Which of 14 crystals of space group P2_1/c has a band gap of 3.0 eV, to within 0.1 eV? We calculate the band gap for one candidate at a time, using PBEsol in GPAW.

We start from what earlier calculations have already established, namely the mean nearest-neighbour distance of each candidate, given in the table that follows.

```
candidate	mean nearest-neighbour distance (Å)
AgP2	2.285
ZrHfS4	2.502
MnIrS4	2.237
ZrHfSe4	2.620
TaIrO4	1.985
BiSbO4	1.987
LuScAl2Se6	2.499
YCuSe2	2.515
SrMgO4	1.731
ZrHfO4	2.088
CaMgO4	1.713
ZrSnO4	2.066
MgGeN2	1.915
HfSiO4	1.833
```

Earlier results for crystals of space group P2_1/c show that mean nearest-neighbour distance and band gap mostly move in opposite directions, so that a larger mean nearest-neighbour distance tends to go with a smaller value of band gap. We use this to guide the choice among the candidates.

1. First we calculate CaMgO4 and obtain a band gap of 3.5 eV.
2. We are above the target and therefore move to a larger mean nearest-neighbour distance. For HfSiO4, at 1.833 Å, we find 3.0 eV.

The result meets the condition, so this is the crystal sought, found after two runs.